Which of 13 crystals that contain tin has a longitudinal speed of sound of 4.822 km/s, within 0.100 km/s? We calculate the longitudinal speed of sound candidate by candidate with MACE-MPA-0 in MACE 0.3.16.

The following table gives the known mean atomic mass of each candidate:

| candidate | mean atomic mass (u) |
|---|---|
| NiAuSn8 (C222) | 120.53 |
| InCu3Au3Sn5 (P3m1) | 124.16 |
| Ni2Cu3AgSn2 (Amm2) | 81.66 |
| CdCu2SnO4 (P-3m1) | 52.78 |
| Li8SnPbO8 (Amm2) | 28.30 |
| SiSn3O8 (C2) | 42.68 |
| Sr3HfSn2O9 (P4/mmm) | 54.85 |
| Mg4SiSnO8 (P3m1) | 26.57 |
| La4Sn2Pb (I-42d) | 142.89 |
| Si6GeSn2C7 (P3m1) | 35.16 |
| Sc2CoSn (P4/mmm) | 66.89 |
| Pd5Sn (R32) | 108.47 |
| CuPd2Sn (Pmm2) | 98.77 |

Among crystals that contain tin, a higher mean atomic mass has mostly gone together with a lower longitudinal speed of sound in earlier results, and the search makes use of this.

Candidate one is Sr3HfSn2O9, which yields 6.382 km/s. To lower the result, we pick Pd5Sn, whose mean atomic mass is higher at 108.47 u. The calculation gives 4.211 km/s. A straight line through the last two results puts the target at a mean atomic mass of about 93.38 u. Among the remaining candidates CuPd2Sn comes nearest (98.77 u), and it gives 4.020 km/s. The result for CuPd2Sn moves away from the target, against the rule of thumb. The mean atomic mass is not all that counts. We continue the search. Since the result is too low, we go to a lower mean atomic mass: Sc2CoSn, at 66.89 u, gives 4.765 km/s. With its value inside the tolerance around the target of 4.822 km/s, this crystal completes the search after four runs.